The aim is to find, among 9 films with (10-10) faces that contain sulfur, one with an ionisation energy of 6.056 eV to within 0.070 eV. Candidates are calculated one after another using PBE in SIESTA 5.4.2.

Values of the band gap, taken from earlier calculations, are shown for every candidate in the table.

| candidate | crystal structure | film | band gap (eV) |
|---|---|---|---|
| Zn4Se3S(10-10) | – | 14 Å, S at the surface | 1.806 |
| PbSnS2(10-10) | R-3m | 7.3 Å | 0.788 |
| CdPbSeS(10-10) | P6_3mc | 3.6 Å | 1.363 |
| NaS(10-10) | P-62m | 17.6 Å | 0.226 |
| MgS(10-10) | P6_3mc | 10.5 Å | 0.183 |
| CdS(10-10) | wurtzite | 10.7 Å | 1.625 |
| ZnS(10-10) | wurtzite | 13.3 Å | 2.494 |
| Cd6TeSe2S3(10-10) | P31m | 6.5 Å | 1.982 |
| Pb3Te2S(10-10) | P-3m1 | 7.8 Å | 0.558 |

Earlier results for films with (10-10) faces that contain sulfur show that those with a larger band gap mostly have a higher ionisation energy, and this guides the choice.

As a starting point, NaS(10-10) is calculated, giving an ionisation energy of 3.596 eV. Too low a result leads to ZnS(10-10), a candidate with a larger band gap (2.494 eV). The calculation gives 6.089 eV. The result matches the target of 6.056 eV within the tolerance, so this is the crystal that was looked for.